The question was which of 10 crystals that contain arsenic has a density of 5.2 g/cm³, within 0.1 g/cm³. We calculated the density for one candidate at a time with PET-OMat-S in UPET 0.3.1.

The candidates and their already known mean atomic masses were as follows.

| candidate | structure | mean atomic mass (u) |
|---|---|---|
| Al4AsN3 | P-43m | 28 |
| Al3GaSb3As | R3m | 74 |
| AlIn3As4 | R3m | 84 |
| Ga3SbAs2 | C222 | 80 |
| Li2Fe2AsP | P4mm | 39 |
| Al2In2SbAs2P | Pmm2 | 73 |
| TaNb3As2P2 | C2 | 84 |
| AlInAs2 | P-6m2 | 73 |
| Li2CeAs2 | P-3m1 | 61 |
| In4SbAs2P | Cm | 95 |

Among crystals that contain arsenic, a higher mean atomic mass had mostly gone with a higher density in earlier results, and we chose candidates accordingly.

For Li2CeAs2, the first candidate, the result was 4.6 g/cm³. The value was below the target. We moved to a higher mean atomic mass and took Al2In2SbAs2P (73 u), which gave 4.5 g/cm³. This went the wrong way for Al2In2SbAs2P, contrary to the rule of thumb. Clearly the mean atomic mass did not account for everything, and the search continued. Since the result was too low, we chose AlIn3As4, with a higher mean atomic mass (84 u). Its result was 5.0 g/cm³. Since the result was too low, we chose In4SbAs2P, with a higher mean atomic mass (95 u). Its result was 5.2 g/cm³. It was within the tolerance, so this crystal was the one sought and the search stopped.